The question here is at which share of In replaced by Al the mean nearest-neighbour distance of InP (zinc blende) reaches 2.4327 Å, within 0.0020 Å. We answer it with GFN1-xTB calculations in tblite. The set of settings that can be run is fixed to 0, 50, 75 and 100 %.

The first run, at 0 %, gives 2.5875 Å. With the first run at the end of the range already too high, every remaining candidate lies on one side. The workflow picks 50 % and obtains 2.4392 Å. That moved in the right direction, though not far enough. The next run is at 75 %, further on, and gives 2.4278 Å. The closest result is 2.4278 Å, from 75 %, but it is still outside the tolerance. The target 2.4327 Å lies between the results for the neighbouring settings 50 % and 75 %, and a linear estimate places it at about 64 %.